We search for the biaxial strain in the (100) plane that brings the mean nearest-neighbour distance of Ca2ZnGe3H2 (Pm) to 2.068 Å, allowing 0.001 Å, using PBE in GPAW. The setting can take the values -0.8, 0, +0.8 and +1.6 %, and runs at intermediate settings are not possible.

A first run at 0 % yields 2.074 Å.

The value so far is too high. Since stretching a crystal usually moves its atoms apart, the next run moves to -0.8 %. It gives 2.068 Å.

The result is close enough to 2.068 Å, and no further runs are needed.